# Which of the crystals of space group Pm has the target longitudinal speed of sound?

The aim is to find, among 11 crystals of space group Pm, one whose longitudinal speed of sound is 5.6 km/s to within 0.1 km/s. Each candidate is calculated in turn with SevenNet-0, using SevenNet 0.13.0.

The table below lists the mean atomic mass of each candidate, which is already known.

```
candidate     mean atomic mass (u)
ZrTiNb2Si4                   54.66
Co2Ni3Pd3Ge8                 74.64
Hf2TiSnC2O2                  72.45
CuAg2Sn                      99.50
Al2GaInO6                    33.45
Co3IrSi3Ge                   65.74
Al6Sb2AsP3                   47.77
Zn3AlAg3Sn                   83.18
Pt3IrSi3Ge                  116.79
Ni6Pd2SiGe7                  68.84
Zr3PtSi4                     72.64
```

Past results for crystals of space group Pm point the way: a higher mean atomic mass has mostly come with a lower longitudinal speed of sound, and the choice follows from that. Our first calculation is for Pt3IrSi3Ge and gives 3.9 km/s. Too low a value calls for a lower mean atomic mass. The candidate Zn3AlAg3Sn, with 83.18 u, is calculated next and gives 3.3 km/s. With Zn3AlAg3Sn, the result went the wrong way despite the rule of thumb. The mean atomic mass is not the whole story, but we continue. To bring the value up we choose a lower mean atomic mass: Al2GaInO6 has 33.45 u and gives 6.3 km/s. Following a straight line through the two latest results, we aim for a mean atomic mass of about 45.05 u. That points to Al6Sb2AsP3 (47.77 u), which gives 5.6 km/s. This is the crystal we were looking for, so the search stops here.